**Dependence of the uniaxial stress of Al4CuRh (I422) on the strain along [110] under uniaxial stress**

Calculations with MACE-MPA-0, performed in MACE 0.3.16, are used to find the strain along [110] under uniaxial stress at which Al4CuRh (I422) has a uniaxial stress of -1.6 GPa, allowing a deviation of 0.3 GPa. Calculations are available only at the settings -2, -1, +1 and +2 %.

A first calculation at +1 % gives a value of 1.7 GPa. At this stage the value was too high. It is known that more stretching needs more tensile stress. The search therefore turned to -2 %, and the result was -3.4 GPa. The last two results, joined by a straight line, point to about -0.9 %. Since the nearest available setting is -1 %, the next run is made there. It gives -1.7 GPa. This meets the target of -1.6 GPa within the tolerance, and the search concludes after three runs.